**Co2PdRuSi8 (Pmmm): pressure required for a given density**

The aim was to find the pressure at which the density of Co2PdRuSi8 (Pmmm) reached 5.66 g/cm³, within 0.02 g/cm³. This was determined by calculations with PBEsol in the unnamed plane-wave code. The runs were restricted to the following settings: 0, 4, 8, 12 and 16 GPa.

Starting at 12 GPa, the calculation returned 5.87 g/cm³. 8 GPa was tried next and gave 5.77 g/cm³. It had been chosen because the value was too high and because pressure raises the density. A straight line through the last two runs reached the target at about 3.6 GPa. The nearest available setting, 4 GPa, gave 5.65 g/cm³. This lay within the tolerance, and no further settings were tried.